The aim is to determine at which shear strain between [001] and [110] the band gap of ZnS (zinc blende) reaches 3.33 eV, within 0.01 eV. This is addressed with calculations at the HSE06@PBE level in GPAW 26.7.0. The geometries were not optimized with the present method. They had been relaxed with PBEsol in advance. Calculations are available only at 0, +1.2, +2.4 and +3.6 %.

A first calculation at 0 % yields 3.41 eV. A value that is too high at the very edge of the range leaves only one direction open. Accordingly, +1.2 % is tried next, with a result of 3.37 eV. A straight line through the last two runs reaches the target at about +2.4 %. The nearest available setting lies at +2.4 %, where the result is 3.33 eV. This satisfies the tolerance. The search therefore ends, having required three runs in total.

The table below summarises every run described above, in the sequence in which it was performed.

| strain (%) | band gap (eV) |
|---|---|
| 0 | 3.41 |
| 1.2 | 3.37 |
| 2.4 | 3.33 |